Which of the films with (100) faces that contain selenium has the wanted surface energy

The task is to find which of 11 films with (100) faces that contain selenium has a surface energy of 0.130 J/m², within 0.020 J/m². The surface energy is calculated for one candidate at a time with SevenNet-0 in SevenNet. Earlier calculations have already provided the mean nearest-neighbour distance of these candidates. They are listed here.

| candidate | crystal structure | film | mean nearest-neighbour distance (Å) |
|---|---|---|---|
| GaTlSe2(100) | I4/mcm | 15.9 Å | 2.6660 |
| SnPbSe2(100) | P4/nmm | 6.5 Å | 2.7875 |
| AgTe2Se(100) | I4/mmm | 8.8 Å | 2.8164 |
| Zn3Hg2Se5(100) | Imm2 | 6.2 Å | 2.4897 |
| Cd2TeSe(100) | Pmn2_1 | 6.7 Å | 2.6798 |
| Cu3Se2(100) | P-42_1m | 9.6 Å | 2.3780 |
| Ag2HgGeSe4(100) | I-42m | 14.7 Å | 2.4910 |
| Sn2SeS(100) | Pmn2_1 | 6.2 Å | 2.5941 |
| Zn2CdSeS2(100) | Imm2 | 4.0 Å | 2.3295 |
| LaCuSeO(100) | P4/nmm | 6.1 Å | 2.3499 |
| Sc2TeSe2(100) | I-4m2 | 8.2 Å | 2.6277 |

The search is guided by a trend seen in earlier results for films with (100) faces that contain selenium. Those with a larger mean nearest-neighbour distance mostly have a lower surface energy.

The first candidate is Zn2CdSeS2(100), and its surface energy comes out as 0.266 J/m².

Too high, so we choose a larger mean nearest-neighbour distance. The next candidate is Zn3Hg2Se5(100) (2.4897 Å), which gives 0.238 J/m².

Since the value is too high, we pick Sn2SeS(100), whose mean nearest-neighbour distance is larger at 2.5941 Å. The calculation gives 0.314 J/m².

Against the rule of thumb, Sn2SeS(100) takes us further from the target. Clearly other factors matter besides the mean nearest-neighbour distance, so the search continues. Since the value is too high, we pick SnPbSe2(100), whose mean nearest-neighbour distance is larger at 2.7875 Å. The calculation gives 0.341 J/m².

With SnPbSe2(100), the value moved away from the target instead of toward it. The mean nearest-neighbour distance alone does not decide the outcome, and we continue. Since the value is too high, we pick AgTe2Se(100), whose mean nearest-neighbour distance is larger at 2.8164 Å. The calculation gives 0.135 J/m².

We have found a match in AgTe2Se(100), at 0.135 J/m², after five runs.